NbCu3S4 (P-43m): dependence of the formation energy on share of S replaced by Se

Target: a formation energy of -0.60 eV/atom (tolerance 0.01 eV/atom) for NbCu3S4 (P-43m), adjusted through the share of S replaced by Se. Method: PBE, the unnamed code. The computed settings are restricted to 0, 25, 50, 75 and 100 %.

The search starts at 100 %, with a result of -0.53 eV/atom. A value that is too high at the very end of the range leaves only the settings on one side to be tried, and the search accordingly moved to 50 %, where the result was -0.58 eV/atom. Drawing a straight line through the last two points places the target at about 30 %. The run at 25 %, the nearest available setting, gives -0.60 eV/atom. This value lies within the tolerance of the target, and the search stops here.